Among 9 crystals with the Heusler structure that contain tungsten, we look for one with a shear modulus of 60.87 GPa, to within 3.00 GPa. Candidates are calculated one after another with PET-OMat-S in UPET 0.3.1. Earlier calculations give the formation energy for each candidate, as listed below.

```
candidate,formation energy (eV/atom)
AlNi2W,-0.15
V2WMo,-0.09
TiV2W,0.00
TaV2W,-0.01
NbV2W,0.00
AlOs2W,-0.14
V2ReW,-0.24
NbWMo2,-0.09
Ta2CoW,-0.06
```

Among crystals with the Heusler structure that contain tungsten, a higher formation energy has mostly gone with a lower shear modulus in earlier results. The search uses this as a guide. TaV2W is calculated first and gives 29.02 GPa. The value is below the target. The next candidate, V2WMo, has a lower formation energy of -0.09 eV/atom and yields 51.22 GPa. Linear estimate: formation energy about -0.12 eV/atom. Nearest remaining candidate: AlOs2W, -0.14 eV/atom. Result: 62.26 GPa. The result is within the tolerance, so this is the crystal that was looked for.